### Tuning the band gap of CdZnS2 (P3m1) by strain along [0001] under uniaxial stress

For CdZnS2 (P3m1), the band gap should reach 2.48 eV, give or take 0.01 eV. The setting varied is the strain along [0001] under uniaxial stress, and each run uses HSE06@PBE in GPAW 26.7.0. The structures used here come from an earlier relaxation with PBEsol. Runs are available only at the following settings: -1, 0, +1 and +2 %.

At 0 %, the starting point, the result is 2.43 eV. The value is below the target, and a single run cannot tell the direction. A second run at +2 % gives 2.31 eV. Drawing a straight line through the last two results puts the target near −0.8 %. The closest setting on offer is −1 %, and it gives 2.48 eV. That falls within the tolerance, which completes the search in three runs.